Finding the pressure at which Nb (bcc) reaches the wanted Fermi velocity

For Nb (bcc), the aim is to find the pressure at which the Fermi velocity becomes 6.245 ×10⁵ m/s, within 0.030 ×10⁵ m/s. This was done with PBEsol, using ABINIT. I should say that runs are possible at 0, 5, 10, 15 and 20 GPa and at nothing in between.

The first setting tried was 0 GPa, and it gave 5.755 ×10⁵ m/s. The first run was at one end of the available settings, and its result came out too low. That leaves only the settings on one side, so the next run used 5 GPa, which gives 5.909 ×10⁵ m/s. A straight line through the last two runs reaches the target at about 15.9 GPa. The nearest setting available is 15 GPa, which gave 6.157 ×10⁵ m/s. Drawing a straight line through the last two results puts the target at roughly 18.5 GPa. The closest setting I could use was 20 GPa, and it gave 6.260 ×10⁵ m/s. This result is close enough to 6.245 ×10⁵ m/s, so no further runs are needed. The search took four runs in total.